**Worked example: searching crystals that contain antimony for a target minimum direct gap**

Our goal is a crystal with a minimum direct gap of 0.4 eV, allowing 0.1 eV either way. There are 9 crystals that contain antimony to choose from, and each calculation, done with r2SCANh in VASP, covers one of them. Before these calculations, the crystal structures had been relaxed with PBE.

The table below gives the mean atomic mass of each candidate, which is known beforehand.

| candidate | structure | mean atomic mass (u) |
|---|---|---|
| Y4Sb2Se3 | P-43m | 92.9 |
| Al4SbAs3 | R3m | 56.8 |
| Sr4Sb2O | I4/mmm | 87.1 |
| ZnSnSb2 | I-42d | 106.9 |
| NbSbO5 | Cc | 42.1 |
| Al4SbAs3 | P-43m | 56.8 |
| VGaSb4O10 | Cm | 48.0 |
| Ga4SbAs3 | P-43m | 78.2 |
| Al3Sb2As | Imm2 | 66.6 |

This trend holds for crystals that contain antimony in earlier results: a higher mean atomic mass mostly comes with a smaller minimum direct gap. It helps us decide which candidate to try.

First up is Al4SbAs3 (R3m), with a result of 1.5 eV. That's above the target. Next is Ga4SbAs3, whose mean atomic mass is higher at 78.2 u, and it gives 0.6 eV. Drawing a straight line through the last two points, we expect the target near a mean atomic mass of 83.0 u. The closest candidate left is Sr4Sb2O, at 87.1 u. Its result is 2.0 eV. Contrary to what we expected, Sr4Sb2O is further from the target. Clearly, more than the mean atomic mass matters. Since the result exceeds the target, the next candidate has a higher mean atomic mass. This is ZnSnSb2 (106.9 u), which gives 0.4 eV. That matches the target of 0.4 eV, so the search ends with this crystal.